The task: find, among 11 crystals of space group Cm, a crystal whose minimum direct gap is 1.269 eV within 0.040 eV. We run r2SCAN+D3(BJ) in VASP, one candidate at a time. Earlier calculations provide the formation energy for every candidate, listed in the following table.

```json
[
  {"candidate": "GeSnBi4Te8", "formation energy (eV/atom)": -0.2224},
  {"candidate": "ScSb3Te2Se4", "formation energy (eV/atom)": -0.6492},
  {"candidate": "TiSn3SeS7", "formation energy (eV/atom)": -0.7513},
  {"candidate": "Ga2In2Se3S", "formation energy (eV/atom)": -0.6731},
  {"candidate": "Zr2Hf3SeS9", "formation energy (eV/atom)": -1.8498},
  {"candidate": "SbP5", "formation energy (eV/atom)": 0.0875},
  {"candidate": "GaIn3S4", "formation energy (eV/atom)": -0.7436},
  {"candidate": "BiP5", "formation energy (eV/atom)": 0.1091},
  {"candidate": "Bi2As4Te8Se", "formation energy (eV/atom)": -0.0810},
  {"candidate": "In5BiSe9", "formation energy (eV/atom)": -0.6341},
  {"candidate": "AsP5", "formation energy (eV/atom)": 0.0336}
]
```

We can use what is known for crystals of space group Cm. In earlier results, those with a higher formation energy mostly had a smaller minimum direct gap, so that is how we pick. We start with SbP5: 0.547 eV. The result falls short, so we pick TiSn3SeS7, whose formation energy is lower at -0.7513 eV/atom. We get 0.693 eV. Since that is too low, we choose Zr2Hf3SeS9, with a lower formation energy of -1.8498 eV/atom, and obtain 1.232 eV. That matches the target 1.269 eV within the tolerance, so this is the crystal we wanted.